Goal: a uniaxial stress of 0.784 GPa (within 0.200 GPa) for Li4Fe3CoO8 (R-3m), to be reached by adjusting the strain along [0001] under uniaxial stress. All runs used PET-OMat-S in UPET 0.3.1. The runs were limited to -1, -0.5, +0.5 and +1 %. No other settings were possible.

The series began at -0.5 %, with a result of -1.057 GPa.
So far the result was too low. It is known that more stretching needs more tensile stress. On that basis +1 % was chosen next. It gave 1.849 GPa.
From a straight line through the last two points, the target lay at about +0.45 %. At +0.5 %, the nearest available setting, the result was 0.877 GPa.
The search ended here, since the result was inside the tolerance. Total: three runs.